**Screening crystals that contain tungsten for a target minimum direct gap**

The target was a minimum direct gap of 2.12 eV, within 0.03 eV. The candidates were 12 crystals that contain tungsten. I calculated one at a time, with PBE0@PBE in GPAW 26.7.0. All crystal structures come from an earlier relaxation with r2SCAN+D3(BJ). Each candidate's mean atomic mass was already available:

| candidate | structure | mean atomic mass (u) |
|---|---|---|
| W4SeS7 | Cm | 86.6 |
| WMoSe2S2 | Cm | 83.6 |
| WMo3Se4S4 | P3m1 | 76.3 |
| WSeS | P-3m1 | 98.3 |
| WAsBr | P6_3mc | 112.9 |
| W4Se5S3 | Cm | 102.2 |
| WMo3Se2S6 | Cm | 68.5 |
| W3MoS8 | R3m | 75.3 |
| W4Te3Se5 | Cm | 126.1 |
| W4TeSe4S3 | Cm | 106.3 |
| WMoS4 | P-6m2 | 68.0 |
| WMoSe3S | Pm | 91.5 |

The choice follows a trend seen for crystals that contain tungsten: where the mean atomic mass is higher, the minimum direct gap is mostly smaller.

First up was W3MoS8. The result was 2.86 eV.

Too high. Next was W4Te3Se5, with a higher mean atomic mass of 126.1 u. The result was 2.12 eV.

This one fits, so I stopped here.